**Matching a desired lattice parameter a across crystals of space group P-31m**

We seek, among 10 crystals of space group P-31m, a crystal whose lattice parameter a equals 5.12 Å to within 0.01 Å, calculating the lattice parameter a of each candidate in turn with VASP using PBE+U. Each candidate's mean atomic mass, known from the outset, is collected in the table that follows.

| candidate | mean atomic mass (u) |
|---|---|
| Mn2Cu5O6 | 40.3 |
| Rb2Fe2Si2O7 | 34.7 |
| K2Ni4O7 | 32.7 |
| Cs2Fe2Si2O7 | 42.0 |
| K2Fe4O7 | 31.8 |
| Cs2In2Fe2O7 | 55.3 |
| Rb2Ni2Si2O7 | 35.1 |
| K2Ni2Si2O7 | 28.0 |
| K2Ni2Ge2O7 | 34.8 |
| K2Co2Si2O7 | 28.0 |

For crystals of space group P-31m, earlier results show that the mean atomic mass and the lattice parameter a mostly rise together, with a higher mean atomic mass usually coinciding with a larger lattice parameter a, and the search made use of this.

The first candidate is K2Fe4O7, whose lattice parameter a comes out as 5.27 Å. Because the last value is too high, K2Ni2Si2O7 is chosen next for its lower mean atomic mass of 28.0 u, yielding 5.12 Å. The crystal thus satisfies the requirement, and the search concluded after two runs.